**Tuning the band gap of WTeS (Cm) by strain along [100] under uniaxial stress**

Goal: the strain along [100] under uniaxial stress at which the band gap of WTeS (Cm) reaches 0.79 eV, within 0.01 eV. Calculations use LDA in SIESTA. Structures come from an earlier relaxation with PBE+D3(BJ). The choice is limited to -2.4, -1.6, -0.8 and 0 %. Runs at other settings are not possible.

Run 1, at 0 %: 0.86 eV. An extreme setting was used for the first run. The value it gave was too high. The search can only move one way from there. -1.6 % came next. It gave 0.79 eV. This is within the tolerance. The search ends here.